The question is at which share of Zr replaced by Hf the lattice parameter a of BaZr2SnO6 (Pmm2) reaches 4.179 Å, within 0.002 Å. We answer it with MACE-MPA-0+D3(BJ) calculations in MACE 0.3.16. The set of possible runs is limited to 0, 25, 50, 75 and 100 %.

Starting at 100 %, the result is 4.176 Å.

So the opening run was at the edge of the range, and it gave too low a value. There is no room to go further out, which means every remaining candidate is on one side. We take 50 % next and get 4.193 Å.

Since the target falls between what we got at 50 % and at 100 %, the next run is at 75 %, in between. That gives 4.184 Å.

Between 75 % and 100 % there is no other setting to try, and the target of 4.179 Å lies between their results. Neither is within the tolerance. The best we have is 100 %, with 4.176 Å. A straight-line interpolation suggests the target would sit near 91 %.